Among 15 crystals of space group C2/c, a shear modulus of 99.20 GPa, within 7.00 GPa, is sought. Each candidate is calculated in turn with PET-OMat-S in UPET.

The mean nearest-neighbour distance of each candidate, known from earlier calculations, is listed below.

```
candidate  mean nearest-neighbour distance (Å)
RbFeTe2                                   2.84
Ta2VC3                                    2.14
CsFeTe2                                   2.88
YScAlN3                                   2.15
HfNb3N4                                   2.22
ZrTi2N3                                   2.14
KFeTe2                                    2.80
SrCoGe2O6                                 1.87
Pd3Ir                                     2.70
Na3BSe3                                   2.40
BiO2                                      2.15
Li5ZrP3                                   2.54
FeAs4                                     2.35
YSc2N3                                    2.27
Ta2NbC3                                   2.23
```

Within crystals of space group C2/c, earlier results show mean nearest-neighbour distance and shear modulus mostly moving in opposite directions, a larger mean nearest-neighbour distance with a lower shear modulus. This guides the search.

The search starts with CsFeTe2, which gives 3.87 GPa. The result lies below the target, so FeAs4 is tried next, as its mean nearest-neighbour distance is smaller (2.35 Å). It gives 62.86 GPa. The value lies below the target, so YScAlN3 is chosen for its smaller mean nearest-neighbour distance, 2.15 Å. It yields 100.24 GPa. This meets the target within the tolerance, so the search ends here with this crystal.